The task is to find which of 11 crystals that contain titanium has a refractive index at 193 nm of 1.88, within 0.03. The refractive index at 193 nm is calculated for one candidate at a time with HSE06 in VASP 6.6.1.

The table below collects the band gap of all candidates, as obtained in earlier calculations.

| candidate | band gap (eV) |
|---|---|
| SrCaTi2O6 (P4/mmm) | 3.362 |
| Ba2HfTiO6 (Fm-3m) | 3.997 |
| SrTiO3 (cubic perovskite) | 3.326 |
| TiO2 (I4_1/amd) | 3.708 |
| PbTiO3 (P4mm) | 3.204 |
| BaTiO3 (P4mm) | 3.349 |
| Ti2SnPbO6 (I4mm) | 2.397 |
| TiGeO4 (I-4) | 6.215 |
| CaTiO3 (cubic perovskite) | 3.399 |
| TiSnO3 (P4mm) | 2.234 |
| TiGeO3 (cubic perovskite) | 3.175 |

In crystals that contain titanium, the refractive index at 193 nm is mostly lower when the band gap is larger, as earlier results show. The search uses this trend to pick candidates.

First calculated is TiGeO3. Its refractive index at 193 nm comes out as 2.53. To lower the result, the search moves to a larger band gap, choosing Ba2HfTiO6 (3.997 eV). Its result is 1.88. The result is close enough to the target, and the search stops at this crystal.